Target: a density of 3.91 g/cm³ for GaHgCl4 (P-1), within 0.01 g/cm³, to be reached by adjusting the strain along [100] under uniaxial stress. Runs use HSE06+D3 in VASP. The settings open to us are limited to -2.4, -1.2, 0, +1.2 and +2.4 %.

A first calculation at +2.4 % yields 3.82 g/cm³. Current result too low, and stretching a crystal usually lowers its density, so the search moves to 0 %. Result: 3.88 g/cm³. A straight line through the last two runs reaches the target at about −1.2 %. The nearest available setting is −1.2 %, which gives 3.91 g/cm³. Close enough to 3.91 g/cm³, and the search stops here.